Selection of a crystal with a target effective electron mass from crystals that contain tellurium

Which of 13 crystals that contain tellurium has an effective electron mass of 0.45 mₑ, within 0.02 mₑ? The candidates are calculated one by one with LDA in PySCF. Prior to these calculations, all structures were relaxed with rev-vdW-DF2. The band gap of each candidate is known from earlier calculations and is listed below.

\begin{tabular}{lrr}
\hline
candidate & structure & band gap (eV) \\
\hline
Ge3SnTeSe3 & Pm & 0.432 \\
GeBiSbTe4 & C2/m & 0.330 \\
GeBi4Te7 & P-3m1 & 0.363 \\
Ge7SnTe2Se5S & Pm & 0.457 \\
WTe2 & R3m & 0.864 \\
W4Te7S & Pm & 0.601 \\
Sn4TeSe2S & Pm & 0.424 \\
Sc2Ge2Te5 & P-3m1 & 0.435 \\
Ge3SnTe2S2 & Pm & 0.461 \\
Ge7SnTeSe5S2 & Pm & 0.562 \\
W3Te5S & Cm & 0.765 \\
Ge2Bi3SbTe8 & Pm & 0.409 \\
Mo4Te7S & Cm & 0.509 \\
\hline
\end{tabular}

The choice is guided by earlier results for crystals that contain tellurium, in which those with a larger band gap mostly also have a larger effective electron mass.

Starting with GeBi4Te7, the calculation gives an effective electron mass of 0.11 mₑ.

The result lies below the target. Moving to a larger band gap, the next candidate is W4Te7S, at 0.601 eV, and it gives 0.47 mₑ.

This crystal is therefore the one sought, and the search ends.